Which biaxial strain in the (001) plane brings the density of W2Se3S (Pmn2_1) to its target value

We have been determining, by calculation with PBE+D3(BJ) in GPAW 26.7.0, which biaxial strain in the (001) plane gives W2Se3S (Pmn2_1) a density of 9.403 g/cm³ to within 0.020 g/cm³. Only the settings -2.25, -1.5, -0.75 and 0 % were available for runs, and no values between them have been computed.

The search opened with a run at 0 %, which gave 9.172 g/cm³.

The value obtained so far was too low, and since stretching a crystal usually lowers its density, the search moved to −1.5 %, which gave 9.399 g/cm³.

Since this is within the tolerance, the search was complete.